Which of 11 crystals that contain aluminium has an effective electron mass of 1.24 mₑ, within 0.05 mₑ? The effective electron mass is calculated for one candidate at a time. The calculations use LDA in VASP.

Earlier calculations give the minimum direct gap of each candidate. The table lists them.

```
candidate     structure  minimum direct gap (eV)
ScAlN2               Cm                    2.302
La2AlGaO6           R-3                    4.303
AlIn5N6            P31m                    0.379
Al2CS              P3m1                    2.340
Al5GaN6              R3                    3.931
Mg2Sc2AlGaO8         Pm                    3.858
AlIn3O6              R3                    2.024
AlCuC2O6            R-3                    1.245
Al3Ga2As5           R3m                    1.082
Al3In3As5P         P3m1                    0.510
Ca2TaAlO6          I4/m                    4.068
```

Earlier results for crystals that contain aluminium show a trend. Those with a larger minimum direct gap mostly have a larger effective electron mass. This guides the choice. Start with AlCuC2O6. The calculation gives 1.11 mₑ. This lies below the target. A larger minimum direct gap should help. AlIn3O6 is taken next, with a minimum direct gap of 2.024 eV. The result is 0.22 mₑ. This step went the wrong way. AlIn3O6 was chosen for its minimum direct gap, but the result moved away. The minimum direct gap alone does not decide. The search continues. With the result below the target, we turned to La2AlGaO6, whose minimum direct gap of 4.303 eV is larger. It yielded 1.23 mₑ. The search ends here. This crystal is the one sought.